This search asks at which thickness of a film with (10-10) faces the electron affinity of CdS (wurtzite) reaches 3.837 eV, within 0.020 eV. PBE0@PBE calculations in GPAW answer it. The calculations start from structures already relaxed with PBE. A run is possible at 7.3, 10.9, 14.5 and 18.2 Å, and at no setting in between or beyond.

We start at 10.9 Å and obtain 4.008 eV.

Since the value is too high and one run gives no direction, the next run goes to 7.3 Å. It returns 3.839 eV. The result is close enough to the target, and no further run is needed.